Biaxial strain in the (11-20) plane as a handle on the volume per atom of Si4Ge5Sn (R3m)

The question here is which biaxial strain in the (11-20) plane brings the volume per atom of Si4Ge5Sn (R3m) to 23.124 Å³, with a tolerance of 0.060 Å³. The runs were done with MACE-MPA-0 in MACE. The set of possible settings is limited to -2, -1, 0, +1 and +2 %.

At −2 %, the first result is 22.541 Å³. The value so far is too low. Since stretching a crystal usually gives it more volume, the next run uses 0 %, which gives 23.113 Å³. This result is close enough to 23.124 Å³, so we stop here.